Search over share of S replaced by Se for a target maximum zone-centre vibration frequency in ZnS (zinc blende)

We want to know the share of S replaced by Se at which ZnS (zinc blende) has a maximum zone-centre vibration frequency of 307.8 cm⁻¹, to within 6.0 cm⁻¹. The runs below were done with PBE in GPAW 26.7.0. Results can be looked up for the settings 0, 25, 50, 75 and 100 %, but not for any intermediate setting.

We start at 100 %, which gives 200.9 cm⁻¹.

With the first run at the edge of the range and its value too low, there is just one direction left. We continue with 75 % and obtain 272.0 cm⁻¹.

The last step went the right way but not far enough, so the next run is at 50 %, further on. It gives 286.7 cm⁻¹.

A straight line through the last two runs reaches the target at about 14 %. The nearest setting available is 25 %, which gives 296.8 cm⁻¹.

We are closer but not yet there, so the next run goes further, to 0 %, and gives 311.3 cm⁻¹.

That is close enough to the target of 307.8 cm⁻¹, and the search ends after five runs.